Which of the crystals of space group Pmm2 that contain palladium has the wanted formation energy

We look for a crystal with a formation energy of 0.053 eV/atom, allowing 0.010 eV/atom. There are 12 candidates, all crystals of space group Pmm2 that contain palladium. The calculations use PBE in VASP 6.6.1, one candidate at a time.

Each candidate has a known volume per atom from earlier calculations. See the table.

```
candidate     volume per atom (Å³)
Ni3Pd3Sn2                     14.9
Co2Ni2CuPd3                   12.8
Co2Ni2Cu3Pd                   11.9
Mg3Al2Pd3                     16.5
CoNi3PdPt3                    13.4
Ni5PdSn2                      13.6
Au5PdSn2                      19.0
Cu5PdSn2                      14.9
In3CuAu2PdSn                  20.4
MnFe2CoPd8                    14.5
Ag5PdSn2                      18.8
In4Ni6AgPd                    17.0
```

The rule for crystals of space group Pmm2 that contain palladium is simple. A larger volume per atom mostly comes with a lower formation energy. So volume per atom guides the search.

Start with Ag5PdSn2. The result is -0.102 eV/atom. Too low. Next is Mg3Al2Pd3, whose volume per atom is smaller (16.5 Å³). The result is -0.483 eV/atom. The result for Mg3Al2Pd3 moved away from the target. This goes against the rule of thumb. So the volume per atom is not all that counts. The search goes on. To raise the value, Co2Ni2Cu3Pd (volume per atom 11.9 Å³, so smaller) is tried: 0.049 eV/atom. So this is the crystal we wanted. It meets 0.053 eV/atom.